We search 13 crystals that contain zinc for a longitudinal speed of sound of 6.0 km/s, with a tolerance of 0.1 km/s, calculating one candidate at a time with LDA in SIESTA 5.4.2.

The mean atomic mass needs no calculation, as it is known for all candidates. It is shown in the table below.

| candidate | mean atomic mass (u) |
|---|---|
| MgZnSe2 (Pmc2_1) | 61.9 |
| ZnS (wurtzite) | 48.7 |
| ZnHgS2 (P6_3mc) | 82.5 |
| Zn3CuS4 (P-43m) | 48.5 |
| ZnPd (P4/mmm) | 85.9 |
| ZnSe (wurtzite) | 72.2 |
| ZnTe (wurtzite) | 96.5 |
| ZnO (wurtzite) | 40.7 |
| ZnGeAs2 (I-42d) | 72.0 |
| ZnCuS2 (P-4m2) | 48.3 |
| Zn3TeS2 (P3m1) | 64.6 |
| ZnHgTeSe (P3m1) | 118.1 |
| ZnCd3Te2S2 (Cmm2) | 90.2 |

In earlier results for crystals that contain zinc, crystals with a higher mean atomic mass have usually had a lower longitudinal speed of sound. The search makes use of this trend.

The search begins with ZnPd, for which the result is 5.0 km/s. This is too low, so the next candidate should have a lower mean atomic mass: MgZnSe2, with 61.9 u. It gives 4.5 km/s. The rule of thumb fails here: MgZnSe2 lies further from the target than before. The mean atomic mass is not all that counts, and the search continues. Since the value is too low, we try ZnCuS2, whose mean atomic mass is lower at 48.3 u. The result is 5.2 km/s. The result is below the target, so we move to a crystal with a lower mean atomic mass. We choose ZnO (40.7 u), which gives 6.0 km/s. That is within the tolerance, so the search ends here after four runs.